The aim is to find, among 12 crystals of three elements, one with a density of 6.252 g/cm³, within 0.200 g/cm³. Candidates are calculated one at a time with r2SCAN+D3(BJ) in the unnamed code.

Known values of mean atomic mass for all candidates are as follows.

| candidate | mean atomic mass (u) |
|---|---|
| Pd4Se7S (P3m1) | 84 |
| WTeSe (Pnma) | 130 |
| CdSnO2 (Pm) | 66 |
| MgGeN2 (P3m1) | 31 |
| Hf3Se2S4 (C2/m) | 91 |
| La4Ti3O12 (R-3) | 47 |
| InAg6Sn (P4/mmm) | 110 |
| Hf2Te3S (C2/m) | 129 |
| MgZnO2 (C2/m) | 30 |
| Ti3InN2 (P6_3/mmc) | 48 |
| Cu2AuSn3 (Cm) | 113 |
| Sc3AlN4 (Pm) | 27 |

Guiding the choice here is a trend from earlier results for crystals of three elements, in which a higher mean atomic mass mostly comes with a higher density.

1. Cu2AuSn3 is the first candidate. Its density is 9.553 g/cm³.
2. Too high. Next comes Ti3InN2, whose mean atomic mass is lower at 48 u, and it gives 6.355 g/cm³.

The search is complete, since this crystal's result is within the tolerance.